## GaAs (zinc blende): adjusting the pressure to set the density

To find the pressure at which GaAs (zinc blende) has a density of 5.651 g/cm³ (within 0.020 g/cm³), I ran r2SCAN calculations in VASP 6.6.1. We can run the calculations at 0, 2, 4, 6 and 8 GPa and at no other setting.

The first run is at 0 GPa and gives 5.283 g/cm³. So far the value is too low. The next setting follows from the fact that pressure raises the density, which points to 2 GPa. Its result is 5.421 g/cm³. A straight line through the last two runs reaches the target at about 5.3 GPa. The nearest available setting is 6 GPa, which gives 5.662 g/cm³. With this result inside the tolerance, the search is complete after three runs.